## Dependence of the minimum direct gap of S (P3_121) on biaxial strain in the (0001) plane

Calculations with G0W0@PBEsol in VASP were used to establish at which biaxial strain in the (0001) plane the minimum direct gap of S (P3_121) comes to 3.48 eV, with a tolerance of 0.01 eV. These calculations start from structures relaxed with a different method, PBE+D3(BJ). Of all conceivable settings, runs are possible only at 0, +0.75, +1.5 and +2.25 %.

Starting at 0 % gave 3.30 eV. A value that was too low was obtained with the first run, which used an extreme setting. Settings on one side only are left to be tried. +0.75 % was run next and yielded 3.38 eV.

A straight line through the last two runs reaches the target at about +1.69 %. The nearest available setting, +1.5 %, gave 3.45 eV. This moved towards the target without reaching it. Continuing in the same direction, +2.25 % gave 3.52 eV. No setting meets the target. The target of 3.48 eV lies between the results for the neighbouring settings +1.5 % and +2.25 %, but neither is within the tolerance. The closest result, 3.45 eV, was obtained with +1.5 %. Linear interpolation between the two results reaches the target at about +1.82 %.